Our question is at what pressure the minimum direct gap of ZnCdSe2 (P3m1) reaches 2.44 eV, allowing a tolerance of 0.01 eV. To answer it, we run calculations with PBE0@PBE in GPAW. For these calculations we started from crystal structures that had been relaxed with PBEsol. Only 0, 2, 4 and 6 GPa are available as settings for the runs, and any answer must be chosen from among them.

The first run is made at 0 GPa and gives a value of 2.34 eV. Since the first run sat at the edge of the available settings and its value was too low, all remaining candidates lie on one side. Of these, 2 GPa comes next, and it gives 2.44 eV. This is close enough to 2.44 eV to count as a match, so no further runs are needed. In total we made two runs.